## Tuning the uniaxial stress of TiAlBi2O6 (Amm2) by strain along [010] under uniaxial stress

Using VASP with PBEsol, runs at several values of the strain along [010] under uniaxial stress are made until the uniaxial stress of TiAlBi2O6 (Amm2) is within 0.400 GPa of -4.064 GPa. Runs are available only at the following settings: -2, -1, +1 and +2 %.

The first calculation is done at +1 % and comes out at 1.914 GPa.

The value so far is too high. Since more stretching needs more tensile stress, the next setting to try is -1 %, and it gives -2.010 GPa.

A linear estimate from the last two runs points to about -2.0 %. The run is made at -2 %, the nearest available setting, and yields -4.159 GPa.

That is within the tolerance of the target, so the search ends after three runs in total.

The table below lists all of these runs in the order in which they were made.

| strain (%) | uniaxial stress (GPa) |
|---|---|
| 1 | 1.914 |
| -1 | -2.010 |
| -2 | -4.159 |